## On the biaxial strain in the (001) plane needed for a given in-plane stress in BaLaCo2O6 (P4/mmm)

To find the biaxial strain in the (001) plane that brings the in-plane stress of BaLaCo2O6 (P4/mmm) to -3.926 GPa within 0.500 GPa, runs with PBEsol in VASP are made at several settings. Runs could be performed at -2, -1, +1 and +2 % and at no other settings.

Starting at +2 %, the value obtained is 4.975 GPa. Here the value was too high, and more stretching needs more tensile stress. The next setting chosen on that basis was -1 %, giving -2.107 GPa. A straight line through the last two runs reaches the target at about -1.8 %. The nearest available setting is -2 %, which gives -4.119 GPa. The result falls within the tolerance, which concluded the search.